# MgGeN2 (Pna2_1): thickness of a film with (100) faces needed for a chosen mean nearest-neighbour distance

This search looks for the thickness of a film with (100) faces that brings the mean nearest-neighbour distance of MgGeN2 (Pna2_1) to 1.866 Å, within 0.003 Å, using PET-OMat-S in UPET. Calculations are available at 5.5, 8.2, 11 and 13.7 Å and at no other settings.

At 11 Å the result is 1.881 Å. The value is above the target. A single run says nothing about direction, so 8.2 Å is tried as well and gives 1.864 Å. Close enough to 1.866 Å, and the search stops here.